## Finding the pressure at which Al7CoCu4 (Cmm2) reaches a target volume per atom

We sought the pressure at which the volume per atom of Al7CoCu4 (Cmm2) reaches 12.969 Å³, within 0.070 Å³, using LDA calculations in CP2K 2026.2. Within this study, runs can be made at 0, 4, 8 and 16 GPa and at no other setting.

A first calculation at 0 GPa results in 13.406 Å³.
At this stage the result was too high. It is known that pressure lowers the volume per atom, so 8 GPa was chosen next, giving 12.664 Å³.
A straight line through the last two runs reaches the target at about 4.7 GPa. The nearest available setting, 4 GPa, gives 13.007 Å³.
Since this result is within the tolerance, no further runs were needed. In total, the search took three runs.